For Fe4Co3Rh (P4/mmm), we search for the biaxial strain in the (001) plane that brings the density to 9.216 g/cm³ within 0.008 g/cm³. Each run is a PBEsol calculation in the unnamed plane-wave code. For this question the available settings are -3.6, -2.4, -1.2 and 0 %. Intermediate values cannot be run.

Our starting point is 0 %, which gives 9.053 g/cm³. The result so far is too low, and stretching a crystal usually lowers its density. On that basis the search continues with −2.4 %, which returns 9.181 g/cm³. From the last two runs, a linear estimate gives about −3.1 %. At −3.6 %, the nearest available setting, the result is 9.212 g/cm³. With this result inside the tolerance, the search is complete. It took three runs in total.